Calculations (GFN1-xTB, tblite 0.8.0) are used to find at which biaxial strain in the (0001) plane the minimum direct gap of CuAgCl2 (P3m1) equals 1.78 eV, to within 0.01 eV. No settings other than 0, +1.2, +2.4 and +3.6 % can be run.

The first run is made at 0 %. Result: 1.69 eV.

The first run was made at an end of the available range and gave a value that was too low, so only settings on one side remain. +2.4 % was run next and gave 1.78 eV.

The value is within the tolerance, and the search was stopped here, after two runs.